For Ba2ZrTiO6 (Amm2), the aim is an effective electron mass of 0.607 mₑ, within 0.010 mₑ, and the quantity to be varied is the biaxial strain in the (001) plane. The calculations were carried out at the rev-vdW-DF2 level in CP2K. The calculations start from structures that had been relaxed with PBEsol. Calculations are, however, available only at -3, -1.5, 0, +1.5 and +3 %, so the answer must be drawn from these settings alone.

A first calculation at 0 % produces 0.683 mₑ. This is too high, and a single run does not show in which direction to proceed, so a second run is made at -1.5 %. It gives 0.644 mₑ. Taking the last two results to lie on a straight line gives an estimate of about -2.9 %, and the run is made at the nearest available setting, -3 %. It gives 0.613 mₑ. This falls within the tolerance, and the search concludes after three runs.